## Finding the share of Si replaced by Ge that gives HfCo2Si2 (I4/mmm) its wanted lattice parameter a

The task: find the share of Si replaced by Ge that gives HfCo2Si2 (I4/mmm) a lattice parameter a of 5.33 Å, within 0.01 Å. We use SevenNet-l3i5 in SevenNet. The available runs use 0, 25, 50, 75 and 100 %, and nothing lies in between.

Starting at 0 %, we find 5.28 Å.

The search starts at the end of the available range, but the value there is too low. As a result, every remaining candidate lies on one side, and 50 % comes next. It yields 5.33 Å. The result falls within the tolerance, which completes the search.